The target was a lattice parameter a of 5.52 Å, within 0.05 Å, and the candidates were 11 crystals of space group P-3. I calculated them one at a time with PBEsol in Quantum ESPRESSO.

For every candidate the mean atomic mass was already available, as listed below.

```
candidate   mean atomic mass (u)
BaAl2Si2O8                    29
Y6Fe3Cu                       76
K2SnAs2S6                     49
BaGa2Si2O8                    35
BaIn2Si2O8                    42
CsSbP2O8                      37
BaSc2Si2O8                    32
Ta4CN                        125
K2TeO3                        42
Tl2SnAs2S6                    79
Na2SnAs2S6                    46
```

In earlier results for crystals of space group P-3, the lattice parameter a was mostly larger when the mean atomic mass was higher, which I used to pick the next candidate. I started with Na2SnAs2S6, which gave 6.53 Å. The result was above the target, so the next candidate needed a lower mean atomic mass. I chose BaAl2Si2O8 (29 u), which gave 5.29 Å. Joining the last two results with a straight line gave about 32 u for the mean atomic mass needed. I picked BaSc2Si2O8 (32 u), the nearest one left, and got 5.49 Å. That matched the target of 5.52 Å within the tolerance, which made this crystal the answer.